For Be5CdTe6 (P31m), the share of Be replaced by Mg giving a density of 4.5 g/cm³, within 0.1 g/cm³, was sought. The runs used r2SCAN in the unnamed plane-wave code. Runs were available for 0, 20, 60, 80 and 100 %, and only for these.

The search began at 20 %, which gave 4.9 g/cm³. A second run was made at 60 %, because the value was too high and one run did not show the direction. This run gave 4.5 g/cm³. The search ended here, since the result was within the tolerance.